We look for the share of Se replaced by S that brings the lattice parameter a of HfTeSe (single layer) to 3.86 Å, with a tolerance of 0.01 Å. The calculations use PBE as implemented in VASP. Runs are only possible at the following settings: 0, 25, 50, 75 and 100 %.

The first run, at 100 %, gives 3.79 Å. With the first run already at an end of the range and its value too low, there was just one direction left to go. Moving that way to 75 % gave 3.81 Å.

We are heading in the right direction but are not there yet. A run at 25 %, further along, gives 3.84 Å. Going the right way, but not yet far enough, we take the next run at 0 % and obtain 3.86 Å. This is close enough to the target of 3.86 Å, within the tolerance, and the search ends after four runs.

The table below lists all of these runs in the order in which they were made.

| share replaced (%) | a (Å) |
|---|---|
| 100 | 3.79 |
| 75 | 3.81 |
| 25 | 3.84 |
| 0 | 3.86 |